Which of the crystals that contain aluminium has the wanted volume per atom

Which of 13 crystals that contain aluminium has a volume per atom of 27.6 Å³, within 0.6 Å³? The volume per atom is calculated with PBE in VASP 6.6.1, one candidate at a time.

Below, the known mean atomic mass is given for each candidate.

```
candidate,structure,mean atomic mass (u)
Al2InAs3,Imm2,65.59
AlB3As4,P3m1,44.89
AlIn3Sb2N2,P-6m2,80.37
AlB3As4,Amm2,44.89
AlIn3As4,I-42m,83.89
Hf2Al3B,Pmmm,74.79
AlSi2B4,C2/m,18.06
AlB2P3,I-4m2,23.59
RbAl2W3,Immm,115.16
CaAlO,Immm,27.69
ZrAl3B3N,P6/mmm,27.33
Al3Ga2As5,P1,59.50
NbAl2,P4/mmm,48.96
```

In earlier results for crystals that contain aluminium, crystals with a higher mean atomic mass mostly show a larger volume per atom, and the candidates are chosen accordingly. NbAl2 is the first candidate. Its volume per atom is 21.4 Å³. Too low. Next comes AlIn3Sb2N2, whose mean atomic mass is higher at 80.37 u, and it gives 26.7 Å³. A straight line through the last two results puts the target at a mean atomic mass of about 85.70 u. Of those left, AlIn3As4 comes nearest (83.89 u), and it gives 28.0 Å³. With the target of 27.6 Å³ met within the tolerance, this crystal is the one that was looked for.